Identification of a crystal with a specified minimum direct gap among crystals that contain tin

Among 12 crystals that contain tin, a crystal with a minimum direct gap of 1.14 eV ± 0.07 eV is sought. Candidates are calculated one after another using VASP at the PBE level. The following values of formation energy were taken from earlier calculations on the candidates.

| candidate | formation energy (eV/atom) |
|---|---|
| K2La2Sn3O10 (I4/mmm) | −2.147 |
| SiGeSnS6 (Cc) | −0.385 |
| GeSn3O8 (R-3) | −1.501 |
| Mg4SiSnO8 (F-43m) | −2.486 |
| ScGaSnO5 (P2/m) | −2.309 |
| ZnSnSeS (P3m1) | −0.445 |
| MgSnTeSe (Ima2) | −0.564 |
| HfSnO4 (Pmn2_1) | −2.594 |
| Hf2GeSnO8 (Immm) | −2.550 |
| HfTi2Sn3O9 (P4mm) | −2.363 |
| Ti2SnPb3O9 (P4/mmm) | −1.978 |
| Si4Ge5Sn (I-4m2) | 0.056 |

The choice of candidates is guided by earlier results for crystals that contain tin, in which a higher formation energy mostly goes with a smaller minimum direct gap.

1. HfSnO4 was calculated first and yielded 2.07 eV.
2. To bring the value down, the search moved to a higher formation energy: GeSn3O8, with −1.501 eV/atom, gave 0.62 eV.
3. A linear estimate from the last two points places the target near a formation energy of −1.893 eV/atom. The closest remaining candidate is Ti2SnPb3O9, at −1.978 eV/atom, which yielded 1.78 eV.

After three runs, the search was concluded. According to the guiding rule and the values computed so far, a suitable crystal would be expected to have a formation energy in the range from −1.978 eV/atom to −1.501 eV/atom. None of the remaining candidates lies in this range. Of the crystals examined, GeSn3O8 came closest, with 0.62 eV.